# Search among crystals of space group R-3m for a given minimum direct gap

Goal: a minimum direct gap of 1.12 eV, within 0.09 eV, among 9 crystals of space group R-3m. One candidate per run, calculated with r2SCAN in GPAW. The table lists the volume per atom for each candidate, taken from earlier calculations.

```
candidate  volume per atom (Å³)
Na4HgP2                  26.218
ScAgO2                   13.800
YSeF                     21.680
Al3GaH12                 11.672
AgBiSe2                  24.837
NaTlS2                   22.208
NaTlO2                   13.431
AlCuO2                    9.987
NaTlSe2                  25.400
```

In earlier results on crystals of space group R-3m, volumes per atom and minimum direct gaps mostly move in opposite directions, a larger volume per atom going with a smaller minimum direct gap. The search relies on this.

First, AlCuO2 is calculated. Its minimum direct gap is 2.86 eV.

Too high. A candidate with a larger volume per atom is next, NaTlS2 (22.208 Å³), which gives 1.26 eV.

A straight line through the last two results puts the target at a volume per atom of about 23.277 Å³. Of the remaining candidates, AgBiSe2 comes nearest (24.837 Å³) and gives 1.16 eV.

This is the crystal being looked for. The search ends after three runs.